For GaSb (zinc blende), which biaxial strain in the (111) plane gives a volume per atom of 27.85 Å³, within 0.04 Å³? Each run is a CHGNet 0.3.0+D3(BJ) calculation in the chgnet package. Only the following settings are available: -4.5, -3, -1.5 and 0 %.

A first calculation at 0 % yields 28.31 Å³. Because stretching a crystal usually gives it more volume and the current value is too high, the next setting to try is -3 %. This yields 27.83 Å³. The target was 27.85 Å³. This result is within the tolerance, so the search ends. Exactly 27.85 Å³ lies at roughly -2.87 %, by interpolation between the runs.